Which of 15 crystals of space group R3m has a band gap of 1.04 eV, within 0.20 eV? We calculate the band gap for one candidate at a time with SCAN in GPAW.

Earlier calculations give the volume per atom of each candidate:

| candidate | volume per atom (Å³) |
|---|---|
| KNbO3 | 12.9 |
| GaInAs2 | 25.5 |
| SrTiO3 | 12.0 |
| GaAlAs2 | 22.8 |
| ScCdPS | 25.4 |
| GaInSbAs | 28.3 |
| KPO3 | 16.4 |
| KCNO | 19.3 |
| SrZrO3 | 14.2 |
| GeSiC2 | 11.6 |
| Ga2AsP | 21.6 |
| InCdPS | 25.3 |
| Ga2BiAs | 27.0 |
| KNO3 | 14.8 |
| Si3Ge | 20.7 |

Among crystals of space group R3m, those with a larger volume per atom mostly have a smaller band gap, according to earlier results. The search follows this.

The first calculation, for KNbO3, gives a band gap of 3.05 eV.

Since the value is too high, the next candidate has a larger volume per atom. That is KCNO, with 19.3 Å³. Its result is 4.85 eV.

The result for KCNO went the wrong way. The volume per atom does not fully control the result. The search continues. Since the value is too high, the next candidate has a larger volume per atom. That is GaInSbAs, with 28.3 Å³. Its result is 0.00 eV.

A straight line through the last two results puts the target at a volume per atom of about 26.4 Å³. The closest remaining candidate is Ga2BiAs, at 27.0 Å³. It gives 0.00 eV.

That is too low. So we take a crystal with a smaller volume per atom: GaAlAs2, at 22.8 Å³. It gives 1.21 eV.

This crystal fits. No further candidate is needed.